Target: a maximum zone-centre phonon frequency without LO shift of 736.8 cm⁻¹ for W2C (Pbcn), to within 2.0 cm⁻¹. Variable: strain along [001] under uniaxial stress. Calculations: PBEsol, the unnamed code. Calculations are available only at -1.6, -0.8, 0, +0.8 and +1.6 %.

An initial calculation at -0.8 % gives 760.5 cm⁻¹. The result lies above the target. To find out which way the value moves, a run at -1.6 % is made, giving 768.6 cm⁻¹. A straight line through the last two results puts the target near +1.54 %. At +1.6 %, the nearest setting available, the value is 737.4 cm⁻¹. The deviation from the target 736.8 cm⁻¹ is within the tolerance, so the search stops here.